# Matching a desired mean nearest-neighbour distance across crystals of three elements

The aim was to identify, among 12 crystals of three elements, a crystal whose mean nearest-neighbour distance is 2.4017 Å to within 0.0300 Å, with each candidate calculated in turn by SevenNet-l3i5 in SevenNet 0.13.0.

The previously known mean atomic masses of the candidates are collected in the following table.

```
candidate,structure,mean atomic mass (u)
WSiGe,P4/mmm,94.9
BaPtSi3,I4mm,83.3
Al6CuW,P4/mmm,51.2
CoAuSi2,Pmn2_1,78.0
Mg6SiO8,P6_3mc,20.1
NbVMo,I4mm,79.9
Zr4HfO10,I4/m,46.9
Co3Ni3Sb2,P4mm,74.5
Li2WO4,spinel,37.4
Pb5Se4S,Immm,138.4
Ge3Sn3P8,R3,58.7
Ga4BiN3,P-4m2,66.2
```

Since earlier results for crystals of three elements show that a higher mean atomic mass mostly goes with a larger mean nearest-neighbour distance, the candidates are chosen with this in mind.

A first calculation for WSiGe gives 2.6490 Å.

As the result is too high, Co3Ni3Sb2 was taken next because of its lower mean atomic mass, 74.5 u, and it gives 2.6166 Å.

With the result above the target, we turned to Ge3Sn3P8, whose mean atomic mass of 58.7 u is lower, and found 2.4098 Å.

This crystal is therefore the one that was looked for, and the search ends after three runs.